Among 11 point defects in crystals that contain sulfur, the crystal with a change in volume per atom of −5.29 %, within 0.20 %, was searched for by calculating candidates individually with r2SCAN+D3(BJ) in GPAW 26.7.0.

The distance to the site's neighbours of each candidate, as obtained in earlier calculations, appears in the table below.

```
candidate	crystal structure	defect	mean distance to neighbours (Å)
SnS2	Fd-3m	25% Al	2.43
ZrTiSeS3	P3m1	Hf-doped, cell of 24 atoms	2.53
HfTiS4	P-3m1	Nb-doped, cell of 24 atoms	2.48
W2TeSeS2	P3m1	Mo-doped, cell of 24 atoms	2.55
TiWMoS6	P3m1	16.7% As	2.55
ZrSnSeS3	P3m1	Cl-doped, cell of 24 atoms	2.76
TaMo3S8	P-6m2	Br-doped, cell of 36 atoms	2.62
TaS2	CdI2 type	25% Bi	2.68
Ga4TeSe2S	P3m1	Sb-doped, cell of 32 atoms	2.60
HfTeS	P3m1	I-doped, cell of 27 atoms	2.96
Ga3InS4	P3m1	Te-doped, cell of 32 atoms	2.60
```

In previous work on point defects in crystals that contain sulfur, crystals with a larger distance to the site's neighbours were found for the most part to have a larger change in volume per atom. This observation informed the order in which candidates were examined.

The initial candidate was Sb-doped Ga4TeSe2S, whose change in volume per atom came out at 0.81 %. With the result above the target, the search moved to SnS2 with 25% Al, whose distance to the site's neighbours is smaller at 2.43 Å, and obtained −5.16 %. This crystal thus satisfies the target of −5.29 % and concludes the search.